For SnSiO4 (F-43m), the pressure is sought at which the mean nearest-neighbour distance equals 1.6519 Å, within 0.0005 Å. Calculations with rigid-ion Morse, carried out in LAMMPS, provide the answer. The available settings are restricted to 0, 0.5, 1, 1.5 and 2 GPa, and no intermediate values can be computed.

The search begins at 0 GPa, where the value obtained is 1.6621 Å. The value obtained so far is too high. Since pressure usually brings the atoms closer together, the next run is made at 0.5 GPa, which gives 1.6595 Å. A straight line through the last two runs reaches the target at about 1.96 GPa. The nearest available setting is 2 GPa, which gives 1.6519 Å. This value lies within the tolerance, so no further runs are needed.